### Search over strain along [001] under uniaxial stress for a target mean nearest-neighbour distance in HfTi2VO8 (Pmmm)

At which strain along [001] under uniaxial stress does the mean nearest-neighbour distance of HfTi2VO8 (Pmmm) come to 1.9642 Å, within 0.0010 Å? The question was answered with CHGNet 0.3.0 calculations carried out in the chgnet package. Runs are available at -3, -2, -1 and 0 % and at no other settings, which means the setting in question can only be one of these.

At 0 %, the first value obtained is 1.9774 Å.
It is known that stretching a crystal usually moves its atoms apart. With the current value too high, this pointed the search toward -1 %, and the run there gave 1.9720 Å.
Drawing a straight line through the two most recent points puts the target at roughly -2.4 %, and the run at -2 %, the nearest available setting, yields 1.9646 Å.
This lies within the tolerance, so the search ends here after three runs.

For reference, the runs discussed so far are listed below in chronological order.

```
strain (%)  mean nearest-neighbour distance (Å)
0                                        1.9774
-1                                       1.9720
-2                                       1.9646
```